The task is to find which of 8 crystals that contain niobium comes to a mean nearest-neighbour distance of 2.3436 Å, allowing 0.0100 Å. The candidates are calculated with r2SCAN in the unnamed plane-wave code, one at a time.

The following table gives the mean atomic mass of all candidates, which is known beforehand.

```
candidate    structure  mean atomic mass (u)
NbTeS            F-43m                 84.19
Nb2CoNi2Si4       P3m1                 52.72
Nb2CN            P-6m2                 52.96
Li2TaNbO6          R-3                 38.37
Y2HfNbO7            Cm                 51.02
Nb2GaC            R-3m                 66.89
Na3LiNb4O12         C2                 31.98
NbWO4            I-4m2                 56.79
```

Among crystals that contain niobium, a higher mean atomic mass has mostly been found together with a larger mean nearest-neighbour distance in earlier results, so this helped decide which candidate to try next.

The search starts with Y2HfNbO7, which gives 2.0679 Å. The value is too low. The next choice is therefore NbTeS, which has a higher mean atomic mass of 84.19 u, and its result is 2.5919 Å. A straight line through the two latest results points to a mean atomic mass near 68.47 u. The remaining candidate closest to this is Nb2GaC (66.89 u). The calculation yields 2.3472 Å. This is within the tolerance of the target, so this crystal is the one that was looked for.